Selecting from films with (110) faces by minimum direct gap

The question is which of 8 films with (110) faces has a minimum direct gap of 2.6 eV within 0.1 eV. To answer it, we calculate the minimum direct gap with RPBE in SIESTA 5.4.2, taking the candidates one by one.

Earlier calculations provide the mean nearest-neighbour distance for each of the candidates, and we collect these values in the table that follows.

| candidate | crystal structure | film | mean nearest-neighbour distance (Å) |
|---|---|---|---|
| KNaAu2(110) | P4/mmm | 5.3 Å | 3.146 |
| BSb(110) | zinc blende | 7.4 Å | 2.272 |
| AlN(110) | zinc blende | 7.7 Å | 1.863 |
| ZrSiO4(110) | I4_1/amd | 4.7 Å | 1.755 |
| SiGeO4(110) | I4_1md | 4.3 Å | 1.773 |
| LuN(110) | rock salt | 10.1 Å | 2.257 |
| Sn4PbTe5(110) | I4/mmm | 9.7 Å | 3.189 |
| TiO2(110) | – | 8 Å, O at the surface | 1.836 |

Our choice is guided by earlier results for films with (110) faces, in which a larger mean nearest-neighbour distance mostly went along with a smaller minimum direct gap.

The first candidate is ZrSiO4(110), and the calculation gives a minimum direct gap of 3.9 eV. As the last result is too high, we pick BSb(110), whose mean nearest-neighbour distance of 2.272 Å is larger, and find 1.1 eV. By a linear estimate from the last two results, the target should lie at a mean nearest-neighbour distance of about 1.995 Å. The candidate left that comes nearest is AlN(110), with 1.863 Å, and its result is 2.6 eV. Since this is within the tolerance of the target, this crystal is the one we were looking for.